The search described here concerns the biaxial strain in the (100) plane at which the band gap of SiO2 (P4_12_12) attains 5.971 eV, allowing a deviation of 0.004 eV. It relies on calculations with MS2, run in VASP. Structural relaxation preceded these calculations and was performed with PBEsol. Results can be obtained at -1, 0, +1 and +2 %, and at no other settings.

The starting point is -1 %, which gives 6.002 eV. The search began at the edge of the range of settings, where the computed value proved too high. All remaining candidates lie on a single side, and among them +1 % is examined next, with a result of 5.944 eV. Drawing a straight line through the two most recent runs gives an estimate of about +0.1 %. Of the available settings, 0 % lies nearest, and the run there gives 5.973 eV. With this result the target of 5.971 eV is met within the tolerance, and the search is complete.